### The effective hole mass across crystals that contain gallium and the crystal closest to a target

Out of 12 crystals that contain gallium, we want the one with an effective hole mass of 0.21 mₑ, within 0.02 mₑ. Candidates are calculated in turn with HSE06, using VASP.

For each candidate, the band gap is already known from earlier calculations, as listed here.

```
candidate    structure  band gap (eV)
Ga2Cu2TeS3          C2            1.8
GaN           wurtzite            3.2
GaCd2AuS4        I-42m            1.4
GaAlP2            P3m1            2.3
Al3GaTe2S4          Cm            2.9
GaAgHg2Te4       I-42m            0.6
NaGaSe2          I-42d            2.8
Al3GaSb3P          R3m            1.0
Be2GaCuS4        I-42m            3.4
GaAgHg2Se3S         Cm            0.7
GaAgHg2S4        I-42m            1.2
AlGa3Ag4S8          C2            2.5
```

The choice follows a trend seen for crystals that contain gallium. Earlier results show that a larger band gap mostly comes with a larger effective hole mass.

We start with GaAgHg2S4: 0.41 mₑ. Since that is too high, we choose GaAgHg2Se3S, with a smaller band gap of 0.7 eV, and obtain 0.23 mₑ. That matches the target 0.21 mₑ within the tolerance, so this is the crystal we wanted.